**Finding the pressure that gives VPtS4 (P2/m) a chosen lattice parameter b**

Calculations with PBE+D3(BJ) in the unnamed plane-wave code are used to find out at which pressure the lattice parameter b of VPtS4 (P2/m) equals 3.396 Å, within 0.001 Å. Only the following settings are available for runs: 0, 0.5, 1 and 2 GPa.

Starting at 0 GPa, we find 3.407 Å.

At this stage the value is too high. Physics helps with the next step: pressure usually shortens the lattice parameters. We therefore choose 0.5 GPa, which gives 3.401 Å.

From a straight line through the last two points we estimate 0.92 GPa. The closest setting available is 1 GPa, giving 3.396 Å.

The value falls within the tolerance, so no further runs are needed. In all, the search took three runs.